# Setting the minimum direct gap of Al2GaP3 (P3m1) by way of the biaxial strain in the (11-20) plane

The target for Al2GaP3 (P3m1) is a minimum direct gap of 2.459 eV, within 0.004 eV. The setting to find is the biaxial strain in the (11-20) plane, and r2SCAN calculations in VASP 6.6.1 are used for it. All structures had been relaxed with PBEsol before these calculations. The choice is limited to -1.5, -1, -0.5 and 0 %. Settings in between can't be run.

A first run at 0 % comes out at 2.543 eV. We started at the end of the range, and the result came out too high. That leaves settings on one side only. Next is −0.5 %, which gives 2.525 eV. The last step helped but fell short, so we go on to −1.5 %, which gives 2.458 eV. This meets the target, and we stop. An interpolation between the runs suggests that 2.459 eV is hit exactly at about −1.485 %.